The objective was a volume per atom of 17.43 Å³ (tolerance 0.08 Å³) for CuAg2Sn (P-6m2), adjusted through the pressure. Runs were done in VASP 6.6.1 with PBEsol. Runs were restricted to 0, 4, 8 and 12 GPa.

The first run, at 8 GPa, gave 16.32 Å³. The last result was too low. The next setting, 4 GPa, was chosen on the side indicated by the fact that pressure lowers the volume per atom. It gave 16.84 Å³. The last two runs, joined by a straight line, indicated about -0.5 GPa. At 0 GPa, the closest available, the result was 17.49 Å³. This was within the tolerance, and the search ended after three runs.